We search 10 crystals of space group P3m1 for an effective hole mass of 0.408 mₑ, within 0.020 mₑ, and calculate the effective hole mass for one candidate at a time with TASK in VASP 6.6.1. Before these calculations, we relax the crystal structures with r2SCAN.

Each candidate's minimum direct gap is known from earlier calculations. The values are as follows.

| candidate | minimum direct gap (eV) |
|---|---|
| Si5Sn | 1.1 |
| Al2GaSbAs2 | 0.8 |
| AlIn5As3P3 | 1.4 |
| AlIn5As2P4 | 0.8 |
| MgPb2Se2S | 2.0 |
| LiInTe2 | 1.7 |
| MgCd2Se2S | 2.1 |
| TiZnN2 | 1.9 |
| CaTiN2 | 2.7 |
| AlGa5As2P4 | 1.8 |

Earlier results show a trend for crystals of space group P3m1. When their minimum direct gap is larger, their effective hole mass is mostly larger as well, so I let this guide the choice.

The first candidate is Al2GaSbAs2, and its effective hole mass is 0.244 mₑ. Since the last value is too low, the next candidate is AlIn5As3P3, with a larger minimum direct gap of 1.4 eV. We obtain 0.207 mₑ. The rule of thumb fails for AlIn5As3P3, whose result lies further from the target. Clearly the minimum direct gap does not tell the whole story, and the search goes on. Since the last value is too low, the next candidate is MgCd2Se2S, with a larger minimum direct gap of 2.1 eV. We obtain 0.607 mₑ. From a linear estimate based on the last two results, we expect the target near a minimum direct gap of 1.8 eV. The nearest remaining candidate is AlGa5As2P4, at 1.8 eV, which yields 0.248 mₑ. We fit a straight line to the last two results and obtain a minimum direct gap of about 1.9 eV for the target. The closest remaining candidate, TiZnN2 with 1.9 eV, gives 0.420 mₑ. This matches 0.408 mₑ within the tolerance, so the search ends here after five runs.